At which biaxial strain in the (010) plane does the volume per atom of TiGe3O8 (C2/m) come to 9.910 Å³? The tolerance is 0.020 Å³. Runs are done with r2SCAN in VASP 6.6.1. The choice is limited to -1, 0, +1 and +2 %. Runs at other settings are not possible.

The search starts at 0 %, which gives 9.635 Å³. Stretching a crystal usually gives it more volume. The value so far is too low. So +2 % is tried next. It gives 9.905 Å³. This lies within the tolerance. The search ends.